We ask at which strain along [001] under uniaxial stress the density of Zr2Hf4NbN7 (C2/m) reaches 10.989 g/cm³, within 0.009 g/cm³, and answer this with PBE calculations in SIESTA. Runs are available at -1.5, 0, +1.5 and +3 % and at no other settings.

Our first calculation was done at 0 %. It yields 10.927 g/cm³. The value so far is too low. Since stretching a crystal usually lowers its density, the next run moved to -1.5 %, which gave 10.988 g/cm³. That result lies within the tolerance, and no further runs were needed. The search took two runs in total.